The aim was to find, among 11 crystals that contain selenium, a crystal with a band gap of 0.496 eV within 0.080 eV. Calculations used PBE in Quantum ESPRESSO, one candidate after another. Earlier calculations give the formation energy of every candidate. These values are listed below.

| candidate | formation energy (eV/atom) |
|---|---|
| AlInCu2Se4 (P-3m1) | -0.356 |
| BaMgTeSe (R3m) | -1.383 |
| Cd6TeSe4S (P3m1) | -0.577 |
| Ge4SnSe5 (I4/mmm) | -0.242 |
| NaLiTaNbSe6 (R3) | -0.736 |
| Mg2Pb3Se2S3 (R3m) | -0.823 |
| ScAlGaInSe6 (Cm) | -0.788 |
| Si3Se2O4 (C2) | -1.854 |
| K8Te3Se (Pm-3m) | -1.044 |
| Zn5SeS4 (R3m) | -0.785 |
| Cd6Te2SeS3 (P31m) | -0.540 |

Earlier results for crystals that contain selenium show that those with a higher formation energy mostly have a smaller band gap. We used this to guide the choice.

The first calculation, for Cd6Te2SeS3, gives 0.262 eV.

The value is too low. The next candidate, NaLiTaNbSe6, has a lower formation energy of -0.736 eV/atom and gives 0.572 eV.

It is therefore the crystal we were looking for. The search took two runs.